Our task is to find, among 12 crystals that contain lanthanum, a crystal with a formation energy of −1.094 eV/atom, within 0.100 eV/atom. Each candidate is calculated in turn with SevenNet-l3i5, using SevenNet 0.13.0.

We already know the mean atomic mass of all the candidates, and it is given in the following table.

| candidate | structure | mean atomic mass (u) |
|---|---|---|
| KLaRu2O6 | Imm2 | 47.61 |
| LaTaPb2O6 | Amm2 | 83.03 |
| La3AlGa2O9 | P-3m1 | 48.48 |
| La6ZnPbC2 | P4/mmm | 113.01 |
| LaFeSe3 | cubic perovskite | 86.33 |
| LaZrNO2 | I2_12_12_1 | 55.23 |
| LaLuGa2S6 | P4/mmm | 64.57 |
| La3YO | Pm-3m | 104.33 |
| LaScAlBiO6 | R3 | 51.58 |
| La2In8Ir | P4/mmm | 126.24 |
| NaLaTa2O7 | I-4m2 | 57.80 |
| LaYAl2O6 | Pm | 37.78 |

For crystals that contain lanthanum, earlier results suggest that the mean atomic mass and the formation energy tend to rise together: a higher mean atomic mass mostly comes with a higher formation energy. This helps us choose among the candidates.

The search opens with La3AlGa2O9, whose calculated formation energy is −2.850 eV/atom.

To raise the result, a candidate with a higher mean atomic mass is selected: La3YO (104.33 u), giving −1.107 eV/atom.

The result lies close enough to the target of −1.094 eV/atom, and this crystal is therefore the one sought.